Here I determine the share of Sb replaced by P at which GaSb (zinc blende) reaches a Young's modulus of 73.06 GPa, within 3.00 GPa, by calculation with PET-MAD-S 1.6 in UPET 0.3.1. I can only carry out calculations at 0, 25, 50, 75 and 100 % and at no other setting.

Starting at 50 %, I get 93.46 GPa. Too high. I need a second run to see which way to move, and at 100 % I obtain 122.98 GPa.

The straight line through the last two runs crosses the target at about 15 %. I therefore calculate at 25 %, the nearest setting, which yields 81.10 GPa. A straight line through the last two runs reaches the target at about 11 %. The nearest available setting is 0 %, which gives 72.00 GPa. This satisfies the tolerance, so no further run is needed.